Which of these 11 crystals of space group P3m1 that contain phosphorus has a bulk modulus of 66 GPa, within 1 GPa? We calculate the bulk modulus one candidate at a time, using PET-OMat-S in UPET.

The candidates and their mean nearest-neighbour distance, as found in earlier calculations, are as follows.

\begin{tabular}{lr}
\hline
candidate & mean nearest-neighbour distance (Å) \\
\hline
GaIn5P6 & 2.5284 \\
Al3Ga3SbP5 & 2.4085 \\
Ga2AsP & 2.4165 \\
GaInBP3 & 2.2117 \\
GaIn5As3P3 & 2.5780 \\
GaInP2 & 2.4369 \\
Ga5InP6 & 2.3935 \\
GaIn2As2P & 2.5277 \\
Al2AsP & 2.4129 \\
Al2B2P3N & 1.9330 \\
In2AsP & 2.6103 \\
\hline
\end{tabular}

Earlier results for crystals of space group P3m1 that contain phosphorus show that a larger mean nearest-neighbour distance mostly goes with a lower bulk modulus. This guides the choice. Run 1 is Ga5InP6. The bulk modulus comes out at 72 GPa. Too high. Next is a crystal with a larger mean nearest-neighbour distance: GaInP2, at 2.4369 Å. It gives 66 GPa. This crystal fits the target 66 GPa. The search ends here, after two runs.